Search for the biaxial strain in the (100) plane that brings the band gap of LiInO2 (I4_1/amd) to 1.77 eV, within 0.01 eV, using PBEsol calculations in FLEUR. Calculations are limited to the settings 0, +1.2, +2.4 and +3.6 %.

The first calculation, at +1.2 %, comes out at 1.85 eV.

That is above the target. With only one point the direction is unclear, so a second run at +2.4 %, giving 1.77 eV. Inside the tolerance, so search finished. Total: two runs.